### Finding the pressure at which Sn (Pm-3m) reaches a target volume per atom

We determine at what pressure the volume per atom of Sn (Pm-3m) comes to 26.888 Å³ within a tolerance of 0.100 Å³. The calculations are carried out with PBEsol in GPAW 26.7.0. The setup permits computations at 0, 2, 4 and 8 GPa, and no further settings are included in the series.

A first calculation at 0 GPa gives a value of 27.723 Å³. As the current result is too high and pressure lowers the volume per atom, the search continues on the side this indicates, with 4 GPa. That run gives 26.062 Å³. Drawing a straight line through the two most recent results, we estimate that the target is reached near 2.0 GPa. We therefore run at 2 GPa, the closest available setting, and obtain 26.820 Å³. That is close enough to the target, so the search stops at this point, having taken three runs.